Screening crystals that contain platinum by mean nearest-neighbour distance

Task: find, among 11 crystals that contain platinum, a crystal whose mean nearest-neighbour distance is 2.442 Å (tolerance 0.030 Å). Method: PET-OMat-S, program: UPET, one candidate per run. The table below gives the known mean atomic mass of each candidate.

\begin{tabular}{lrr}
\hline
candidate & structure & mean atomic mass (u) \\
\hline
PdPtSi2 & Pm & 89.4 \\
VPdPt & Pmmn & 117.5 \\
PtGe2 & P6/mmm & 113.4 \\
Na2PtO6 & R-3 & 37.5 \\
PtRhO4 & Cmmm & 60.3 \\
TiCoPt3Si10 & R3m & 64.9 \\
CoPtW2 & Pmm2 & 155.4 \\
InPt & CsCl type & 154.9 \\
CdPt7 & Fm-3m & 184.7 \\
PdPtSn2 & P-3m1 & 134.7 \\
NbGaPt & half-Heusler & 119.2 \\
\hline
\end{tabular}

Earlier results for crystals that contain platinum show that those with a higher mean atomic mass mostly have a larger mean nearest-neighbour distance. This guides the choice of the next candidate.

We start with Na2PtO6. The result is 1.733 Å.

The value is below the target. The next candidate, NbGaPt, has a higher mean atomic mass of 119.2 u and yields 2.632 Å.

A line through the last two points meets the target at a mean atomic mass of about 101.9 u. PtGe2, with 113.4 u, lies closest and yields 2.719 Å.

Contrary to the rule of thumb, PtGe2 lies further from the target. Hence the mean atomic mass does not decide alone, and the search goes on. Since the value exceeds the target, we move to a lower mean atomic mass and take PdPtSi2, whose mean atomic mass is 89.4 u. The result is 2.440 Å.

This crystal meets the target 2.442 Å within the tolerance, so it is the one sought. The search ends after four runs.